### Selecting from crystals that contain oxygen by effective electron mass

Which of 15 crystals that contain oxygen has an effective electron mass of 0.366 mₑ, within 0.030 mₑ? The search answers this by calculating one candidate at a time with PBEsol in VASP 6.6.1.

Earlier calculations give the minimum direct gap for every candidate. They are listed below.

```
candidate   structure  minimum direct gap (eV)
HfPbO3           I4/m                      2.3
LiLaSn2O6       I-42m                      2.2
Sr2GaSbO6       Fm-3m                      1.0
MgAs2O6      P4_2/mnm                      0.7
K2MgO2           Immm                      1.1
ZrHfTi2O8        P422                      3.0
K2TiMoO6         Amm2                      1.3
KNbWO6           Imma                      3.0
Sr3ZrSn2O9       Cmmm                      3.0
SnCO4            R-3m                      1.7
K2SiSnCO7      P2_1/m                      3.3
CaLiNbPbO6      F-43m                      2.1
ScAlCu2O4        C2/m                      2.1
Bi4NClO4         C2/m                      0.6
GaInO3           Pnma                      1.8
```

The choice of candidates is guided by earlier results. For crystals that contain oxygen, those with a larger minimum direct gap mostly have a larger effective electron mass. A first calculation for MgAs2O6 yields an effective electron mass of 0.268 mₑ. Too low a value calls for a larger minimum direct gap. The next candidate is Sr2GaSbO6, at 1.0 eV. The result is 0.194 mₑ. Contrary to the rule of thumb, Sr2GaSbO6 moved the result away from the target. Other factors besides the minimum direct gap play a part. The search goes on from here. Because the last result is too low, we move to K2TiMoO6, whose minimum direct gap of 1.3 eV is larger. The calculation yields 1.015 mₑ. A linear estimate from the last two results gives a minimum direct gap of about 1.1 eV. The closest remaining candidate is K2MgO2, with 1.1 eV. Its result is 0.357 mₑ. This value is close enough to the target. No further crystal is checked.